### Exercise: setting the band gap of GaAlN2 (Pmn2_1) by changing the pressure

In this exercise, we look for the pressure at which GaAlN2 (Pmn2_1) has a band gap of 2.959 eV, to within 0.010 eV. The calculations use PBE in FLEUR. All calculations start from structures relaxed beforehand with PBEsol. You can only run the calculation at the following settings: 0, 2, 4 and 6 GPa.

The first run, at 6 GPa, gives 3.163 eV. With 2 GPa, the next run gives 3.025 eV. This is the only direction left, because the first run used the last setting at one end of the range and its value was too high.

Fitting a straight line through the last two runs gives about 0.1 GPa for the target. The next run is therefore at 0 GPa, the nearest available setting, and gives 2.952 eV. That meets the target of 2.959 eV within the tolerance, and the search ends.